In this example we search among 11 crystals of space group Pmmn. The goal is a mean nearest-neighbour distance of 2.145 Å, within 0.030 Å. We run PET-OMat-S calculations in UPET, one candidate after another.

Here are the candidates with their mean atomic mass. These values are known in advance.

```
candidate  mean atomic mass (u)
Ti2CN                     30.44
NiPdSi2                   55.32
NbVNi4                    63.10
Pd3Sn                    109.49
InAs                      94.87
Ag2PdSn                  110.22
Sr2CdWO6                  56.75
CoSi                      43.51
ZrHfC2                    73.43
SnPbTeS                  121.39
HfGeO4                    52.52
```

We can use earlier results for crystals of space group Pmmn. In these, a higher mean atomic mass usually comes with a larger mean nearest-neighbour distance. So the mean atomic mass helps us choose. Let us begin with NbVNi4. Its mean nearest-neighbour distance is 2.532 Å. The target is lower than this. We move to a crystal with a lower mean atomic mass. That is Ti2CN, at 30.44 u. The result is 2.134 Å. This crystal fits. The search is over.